Which of the crystals that contain indium has the wanted formation energy

Our target is a formation energy of -1.441 eV/atom, with a tolerance of 0.060 eV/atom, somewhere among 14 crystals that contain indium. We calculate the candidates one by one with PBEsol in the unnamed plane-wave code.

Earlier calculations have already provided the mean nearest-neighbour distance of these candidates. They are listed here.

```
candidate            mean nearest-neighbour distance (Å)
TmInCu2 (Heusler)                                  2.825
In5Ag (P4/mmm)                                     3.110
Sc3InN4 (C2/m)                                     2.217
AlIn2Sb3 (Imm2)                                    2.716
AlGaIn4N6 (P3m1)                                   2.031
In2BAs3 (Imm2)                                     2.272
AlIn3O6 (R3)                                       1.996
ScAlIn2N4 (Cm)                                     2.002
Eu6ZnIn (P-6m2)                                    3.381
InTe (I4/mcm)                                      2.998
Zn3GaInO6 (R3m)                                    1.971
Al2In2SbAs2P (Cmmm)                                2.695
AlGaIn2Te4 (I222)                                  2.862
In2SbP (R3m)                                       2.619
```

Among crystals that contain indium, a larger mean nearest-neighbour distance has mostly gone with a higher formation energy in earlier results, and the search uses this to choose the next candidate.

We start with InTe, which gives -0.253 eV/atom. The target lies below this result, so the search continues with Sc3InN4, which has a smaller mean nearest-neighbour distance of 2.217 Å. It yields -1.477 eV/atom. This crystal therefore meets the target of -1.441 eV/atom, and the search is complete after two runs.